# Finding the thickness of a film with (11-20) faces that gives TaNbC2 (P-6m2) the wanted mean nearest-neighbour distance

I want to know at which thickness of a film with (11-20) faces the mean nearest-neighbour distance of TaNbC2 (P-6m2) comes to 2.160 Å, within 0.004 Å. To find out, I run PBE calculations in Quantum ESPRESSO. For this question, I am limited to 4.7, 6.2, 7.8 and 9.3 Å.

The first run, at 6.2 Å, gives 2.104 Å. This falls short of the target. To learn which way the value moves, I need a second run, and at 9.3 Å I get 2.160 Å. This is within the tolerance, so the search ends here.